We look for a crystal among 12 crystals that contain boron whose band gap is 7.14 eV, to within 0.20 eV. Each candidate is calculated separately with mBJ, using VASP 6.6.1. We took the crystal structures from an earlier relaxation with r2SCAN. The following table gives the known mean atomic mass of the candidates.

```
candidate	structure	mean atomic mass (u)
Ba2HgB2O6	R-3m	53.9
BSbO4	P3_121	32.8
Al2GaB2As5	Imm2	52.0
B6AsP5	Cm	24.6
AlIn2BSb4	Cm	94.3
B3SbAsP	Cm	43.3
NaBC	P6_3/mmc	15.3
Sc2In2BN5	R3m	40.0
BNO4	P3_121	14.8
ScAl2B5N8	Cm	16.6
Al2InBN4	P3m1	29.5
AlIn2BAs4	Cm	70.9
```

Among crystals that contain boron, a higher mean atomic mass mostly goes with a smaller band gap, as earlier results show. We use this to choose which candidate to calculate.

Run 1: B3SbAsP, which gives 1.18 eV.

We are below the target and go to a lower mean atomic mass: the calculation for BNO4, with a mean atomic mass of 14.8 u, yields 7.17 eV.

This value matches the target of 7.14 eV, so the crystal is the one sought, and we stop here.